# Finding the biaxial strain in the (0001) plane that gives Ga2SeS (P6_3mc) a desired band gap

At which biaxial strain in the (0001) plane does the band gap of Ga2SeS (P6_3mc) come to 1.99 eV, within a tolerance of 0.02 eV? To answer this, a series of HSE06@PBE calculations was run in GPAW. The geometries were not relaxed anew here, but taken from an earlier relaxation with PBE+D3(BJ). Calculations are available only at -0.75, 0, +0.75 and +1.5 %, so the answer can be given only in terms of these settings.

Starting at 0 %, the first run returns 1.93 eV.

With the value too low and only one point available, it is unclear which way the setting should move, so a further run is made at −0.75 %, where the result is 2.00 eV.

The result is thus within the tolerance, which concludes the search after two runs.